**Selecting from crystals that contain oxygen by band gap**

Which of 12 crystals that contain oxygen has a band gap of 2.7 eV? A deviation of up to 0.1 eV is accepted. The band gap is computed with RPBE in Quantum ESPRESSO, for one crystal after another. For each candidate, the formation energy is already known from earlier calculations. The table shows these values.

| candidate | structure | formation energy (eV/atom) |
|---|---|---|
| MgAl2O4 | spinel | -2.791 |
| Al2SeO2 | I4/mmm | -1.627 |
| ZnO | zinc blende | -1.330 |
| ScAlO3 | R-3c | -2.976 |
| CdAl2O4 | spinel | -2.251 |
| ZnO | P4_2/mnm | -1.323 |
| Sc2CdO4 | spinel | -2.703 |
| In2CdO4 | spinel | -1.331 |
| YScAl2O6 | R32 | -3.022 |
| SrTi2PbO6 | Fm-3m | -2.552 |
| ZnO | rock salt | -1.163 |
| ZnO | wurtzite | -1.338 |

The choice of candidates is guided by earlier results for crystals that contain oxygen. In these, the band gap is mostly smaller when the formation energy is higher.

1. The search starts with ZnO (rock salt). The result is 0.8 eV.
2. The result lies below the target. The search moves to a lower formation energy. The next candidate is CdAl2O4, with -2.251 eV/atom. It yields 2.7 eV.

This is the crystal the search was looking for. It was found after two runs.